At what pressure does the lattice parameter a of Si5C3 (R3m) reach 2.709 Å, to within 0.001 Å? This question is addressed here by calculations with PBE+D3(BJ) in CP2K 2026.2. The set of settings at which calculations were possible is limited to 0, 1, 2 and 3 GPa.

The search begins at 0 GPa, where the value obtained is 2.716 Å.

Given that the present result is too high, and given that pressure usually shortens the lattice parameters, the appropriate next setting is 1 GPa. It gives 2.710 Å. The target is thus reached within the tolerance, and the search ends here.